Dependence of the surface energy of TiC (zinc blende) on thickness of a film with (110) faces

The question is at which thickness of a film with (110) faces the surface energy of TiC (zinc blende) reaches 1.758 J/m², within 0.006 J/m². Calculations with SevenNet-l3i5 in SevenNet answer it. Calculations are available only at 5, 6.7, 8.3 and 10 Å, so the answer must be chosen from these settings.

Starting at 5 Å gives 1.864 J/m².

The opening run, at the outermost setting, returned a value that is too high. The remaining candidates all lie on one side of it, so 6.7 Å follows, with a result of 1.786 J/m².

Moving on in the same direction to 8.3 Å gives 1.768 J/m², since the previous step had not gone far enough.

Still short of the target, the search continues in the same direction at 10 Å, which yields 1.754 J/m².

The result is within the tolerance, which ends the search after four runs.